This search determines the biaxial strain in the (0001) plane that brings the volume per atom of InAsO4 (P3_121) to 15.54 Å³, within 0.03 Å³. Calculations use PBEsol and are performed in Quantum ESPRESSO 7.5. Runs are available only at the following settings: 0, +0.8, +1.6 and +2.4 %.

At 0 %, the calculated value is 14.94 Å³. The current result is too low. It is known that stretching a crystal usually gives it more volume. Accordingly, +1.6 % is chosen next. Result: 15.33 Å³. A straight line through the last two runs reaches the target at about +2.46 %. The nearest available setting is +2.4 %, which gives 15.52 Å³. The tolerance is met. No further runs are made.